We searched for the biaxial strain in the (001) plane that brings the density of GaIn3P4 (Cm) to 4.55 g/cm³ within 0.01 g/cm³, using PBE in VASP 6.6.1. The possible settings are -1.5, -0.75, 0, +0.75 and +1.5 %, and no others.

First result: 4.47 g/cm³, at 0 %. The value so far is too low. Since stretching a crystal usually lowers its density, the next setting is −1.5 %, which gives 4.55 g/cm³. That matches 4.55 g/cm³ within tolerance, so the search stops here, after two runs.